This part looks for a crystal among 8 crystals of space group Pmmn whose minimum direct gap is 5.19 eV, with a tolerance of 0.20 eV. Candidates are calculated one after the other with HSE06@PBE, using GPAW 26.7.0. Before these calculations, the crystal structures were relaxed with PBE, which is another method.

The following table gives the mean atomic mass of all candidates, which is known beforehand.

| candidate | mean atomic mass (u) |
|---|---|
| ZrHfS4 | 66.33 |
| ZrHfSe4 | 97.60 |
| Nb2O5 | 37.97 |
| HfGeO4 | 52.52 |
| Pb2SeS | 131.36 |
| ZrHfO4 | 55.62 |
| MgZnO2 | 30.42 |
| CsNa2BO3 | 33.96 |

Among crystals of space group Pmmn, the minimum direct gap has mostly been found to decrease as the mean atomic mass becomes higher in earlier results, so this helped decide which candidate to try next. Starting with ZrHfSe4, the minimum direct gap comes out as 1.14 eV. This is too low, so the next candidate has a lower mean atomic mass: CsNa2BO3, with 33.96 u. It gives 5.06 eV. Since this lies within the tolerance, this crystal is the one being searched for.